Here the target is a mean nearest-neighbour distance of 2.872 Å for Mg3Sb2 (P-3m1), within 0.003 Å, and the quantity we vary is the biaxial strain in the (0001) plane. Calculations are done with r2SCAN in VASP. Keep in mind that calculations are available only at -2.25, -1.5, -0.75 and 0 %, so the answer has to be one of these settings.

We start at 0 % and obtain 2.879 Å. So far the result is too high. Recall that stretching a crystal usually moves its atoms apart. Following that, we try -1.5 % next and obtain 2.852 Å. With the target bracketed by -1.5 % and 0 %, we choose -0.75 % between them and get 2.866 Å. Neither -0.75 % nor 0 % gives a result within the tolerance, although the target of 2.872 Å lies between them and they are adjacent settings. The closest result is the one for -0.75 %, namely 2.866 Å. A straight-line estimate between the two places the target at about -0.40 %.